Adjusting the density of Ba2TiSnO6 (P4/mmm) by biaxial strain in the (110) plane

For Ba2TiSnO6 (P4/mmm), the task is to locate the biaxial strain in the (110) plane that gives a density of 6.68 g/cm³, with a tolerance of 0.01 g/cm³. The runs are done with rigid-ion Morse in LAMMPS. Runs exist for -1, -0.5, 0, +0.5 and +1 % and for no other settings, so the question has to be answered on this grid.

We start at 0 % and obtain 6.64 g/cm³. Our current result is too low. We know from physics that stretching a crystal usually lowers its density. This points to −0.5 % as the next setting, and the calculation gives 6.68 g/cm³. This is within the tolerance of the target, so the search ends here.